## Search over pressure for the target lattice parameter a of TiWCN (R3m)

At what pressure does the lattice parameter a of TiWCN (R3m) reach 2.9905 Å, within 0.0020 Å? Calculations with PET-OMAD-S in UPET 0.3.1 were used to find out. Calculations are available only at the following settings: 0, 3, 6 and 12 GPa.

The search begins at 0 GPa, which gives 3.0291 Å. The value so far is too high. Since pressure usually shortens the lattice parameters, the next setting to try is 3 GPa, which gives 3.0185 Å. A straight-line estimate through the last two runs lands at about 10.9 GPa. Since 12 GPa is the nearest available setting, that was run next, giving 2.9901 Å. That meets the target within the tolerance, which ends the search after three runs.